### The band gap of ZnAl2SiO6 (P-3m1) as the pressure is varied

In this exercise we ask at which pressure the band gap of ZnAl2SiO6 (P-3m1) reaches 0.609 eV, within 0.007 eV. We answer the question with LDA calculations in SIESTA. The structures entering these calculations come from an earlier relaxation with PBE+D3(BJ). For this task, the runs have been set up at 0, 1.5, 3 and 4.5 GPa and at no other settings.

As a starting point we take 1.5 GPa, and the result is 0.662 eV. That is above the target, but one point is not enough to know in which direction to move. A second run at 3 GPa gives 0.712 eV.

If we draw a straight line through the two most recent results, it meets the target near -0.1 GPa. We therefore run at 0 GPa, the closest setting we can use, and get 0.611 eV. Since the value now falls within the tolerance, no further runs are needed, and the search finishes after three runs.

The runs discussed so far are summarised below, in the sequence in which they were performed.

| pressure (GPa) | band gap (eV) |
|---|---|
| 1.5 | 0.662 |
| 3 | 0.712 |
| 0 | 0.611 |